This section determines the biaxial strain in the (001) plane at which In5As4P (I-4) attains a mean nearest-neighbour distance of 2.6085 Å, within 0.0010 Å, using PBEsol calculations carried out in the unnamed plane-wave code. Calculations are available at -2, -1, 0, +1 and +2 % and at no other settings.

The search opens with a run at 0 %, which gives 2.5938 Å. The value so far is too low. Since stretching a crystal usually moves its atoms apart, the next setting is +1 %, which gives 2.6011 Å. A straight line through the last two runs reaches the target at about +2.0 %. The nearest available setting is +2 %, which gives 2.6088 Å. Since this falls within the tolerance, the search is complete.